We want to find, among 11 single layers, one whose electron affinity is 3.6 eV to within 0.1 eV. Each candidate is calculated in turn with MS2 in VASP. The geometries used here come from an earlier relaxation with PBEsol. Earlier calculations provide the band gap of each candidate, and we list these values here.

| candidate | band gap (eV) |
|---|---|
| BN | 4.919 |
| Al3BN4 | 3.203 |
| AlBN2 | 3.665 |
| PbO | 2.827 |
| AlB3N4 | 4.351 |
| SnO | 3.221 |
| AlN | 3.180 |
| Sr2SbPSe6 | 2.139 |
| ZnHgBr4 | 2.311 |
| ZnCdBr4 | 4.025 |
| SrPSe3 | 2.821 |

The choice is guided by a trend seen in earlier results for single layers: a larger band gap mostly comes with a smaller electron affinity.

For BN, the first candidate, the result is 1.0 eV. Being below the target, this points to a smaller band gap, so we try SrPSe3 at 2.821 eV. It yields 3.3 eV. A linear estimate from the last two results suggests a band gap near 2.547 eV. The closest remaining candidate is ZnHgBr4, at 2.311 eV, which yields 4.6 eV. A search of this kind can end without a result, and this one did. The rule that steered the search, together with the values already obtained, places the wanted band gap between 2.311 eV and 2.821 eV. None of the remaining candidates lies in that interval, and the closest result, 3.3 eV, belonged to SrPSe3.